# The biaxial strain in the (100) plane needed for a set density of ScTaPb2O6 (Amm2)

Which biaxial strain in the (100) plane brings the density of ScTaPb2O6 (Amm2) to 8.49 g/cm³ within 0.02 g/cm³? SevenNet-0+D3(BJ) runs in SevenNet decide it. The settings are limited to 0, +1.5, +3 and +4.5 %.

Beginning at +1.5 %: 8.64 g/cm³.

The result so far is too high, and stretching a crystal usually lowers its density. +3 % is therefore next and gives 8.48 g/cm³. This is within tolerance, and the search ends after two runs.